Matching a required volume per atom within crystals that contain sulfur

Which of 10 crystals that contain sulfur has a volume per atom of 20.0 Å³, within 0.3 Å³? The volume per atom is calculated with PBEsol in VASP for one candidate at a time.

The following table gives the known mean atomic mass of every candidate.

```
candidate         structure  mean atomic mass (u)
Ga2S3                    Cc                 47.13
MnS                wurtzite                 43.50
Sn2Se3S                  Pm                 84.40
RbAsS3     cubic perovskite                 51.31
HgS               rock salt                116.33
MnS               rock salt                 43.50
LaAgS2                 R-3m                 77.72
PbS                    P4mm                119.63
BiS2                 rutile                 91.03
CaCu2S2               P-3m1                 46.26
```

Earlier results for crystals that contain sulfur show that those with a higher mean atomic mass mostly have a larger volume per atom. This guides the choice of candidates. The calculation for PbS, taken first, yields 22.9 Å³. Because the result is too high, BiS2 is calculated next. Its mean atomic mass of 91.03 u is lower, and it yields 26.9 Å³. The calculation for BiS2 did not bring the result closer to the target, which shows that factors other than the mean atomic mass play a part. The search goes on. To bring the value down, the next candidate is MnS (wurtzite), with a lower mean atomic mass of 43.50 u. Its result is 20.0 Å³. With this result the search for a crystal matching 20.0 Å³ is complete.